Which of the 9 single layers that contain sulfur has an electron affinity of 6.0 eV, within 0.1 eV? To answer this, candidates were calculated one after another with HSEsol in VASP 6.6.1. Prior to these calculations, all structures were relaxed with PBE.

Values of band gap for each candidate, taken from earlier calculations, are listed below.

```
candidate,band gap (eV)
ZrHfSe2S2,1.22
ZrS2,1.96
CuInS2,2.35
ZrHfSn4S12,1.82
SnS2,2.33
Bi2Se2S,1.41
NbInS4,0.68
As2Se2S,2.71
Al2SeS,2.73
```

For single layers that contain sulfur, previous calculations indicate that those with a larger band gap mostly have a smaller electron affinity, and the next candidate was chosen on this basis.

Al2SeS was calculated first, with an electron affinity of 3.9 eV. To raise the value, a candidate with a smaller band gap was selected. NbInS4, with 0.68 eV, gave 6.0 eV. This crystal thus satisfies the target of 6.0 eV and concludes the search.